**Which of the crystals of space group P4mm that contain sulfur has the wanted lattice parameter a**

This search looks among 9 crystals of space group P4mm that contain sulfur for one with a lattice parameter a of 4.36 Å, within 0.03 Å. Candidates are calculated one by one with PBEsol in the unnamed plane-wave code. The following table lists the candidates with their mean atomic mass, known beforehand.

```
candidate	mean atomic mass (u)
Pb2SeS	131.4
W2SO5	60.0
Sr2Au2SeSF2	89.8
Sr2Li2SeSF2	42.3
Pb4TeSe2S	143.3
BaSrCu2S2F2	56.8
Mg2ZnHgS4	55.4
Sr2Cu2SeSF2	56.4
Mg2ZnGeS4	39.4
```

For crystals of space group P4mm that contain sulfur, earlier results link the mean atomic mass and the lattice parameter a. A higher mean atomic mass mostly means a larger lattice parameter a. The choice of candidates follows this rule.

1. For Mg2ZnGeS4, the first candidate, the calculated lattice parameter a is 3.66 Å.
2. Too low. A crystal with a higher mean atomic mass is next. Sr2Au2SeSF2 has 89.8 u and gives 4.08 Å.
3. A linear estimate from the last two results gives a mean atomic mass of about 123.4 u. The closest remaining candidate is Pb2SeS, at 131.4 u. It gives 4.25 Å.
4. Since the value is too low, we move to a higher mean atomic mass. The candidate is Pb4TeSe2S (143.3 u), which gives 4.34 Å.

This is the crystal we were looking for. No more candidates are needed.